Finding the share of Zr replaced by Sn that gives Zr3HfO8 (P-42m) a target band gap

At which share of Zr replaced by Sn does the band gap of Zr3HfO8 (P-42m) reach 1.599 eV, within 0.100 eV? We answer this with PBE calculations in Quantum ESPRESSO 7.5. Only 0, 33.3, 66.7 and 100 % can be chosen as settings for a run.

Our first calculation is at 33.3 %. It gives 3.828 eV. Since the result is too high and one run gives no direction, we add a run at 0 %. It gives 4.157 eV.

That moved us away from the target. The next run is at 66.7 %, on the other side, and gives 2.819 eV. We keep going the same way, to 100 %, and obtain 1.589 eV. The target is met at 100 %, where the result is 1.589 eV. In all we needed four runs.